**Search over pressure for a target density of TaNbO4 (Cmmm)**

The question is which pressure brings the density of TaNbO4 (Cmmm) to 8.00 g/cm³ within 0.02 g/cm³. It is answered by runs with SevenNet-0 in SevenNet. Runs are possible only at 0, 3, 6, 9 and 12 GPa.

The search starts at 0 GPa. The result is 7.70 g/cm³. So far the value is too low. It is known that pressure raises the density. This points to 6 GPa as the next setting. The result is 7.91 g/cm³.

Joined by a straight line, the last two runs reach the target at about 8.6 GPa. So the next run is at 9 GPa, the nearest setting available. It gives 8.01 g/cm³. This matches the target of 8.00 g/cm³ within the tolerance. The search stops here.

The runs, in the order in which they were made, are as follows.

```
pressure (GPa)  density (g/cm³)
0                          7.70
6                          7.91
9                          8.01
```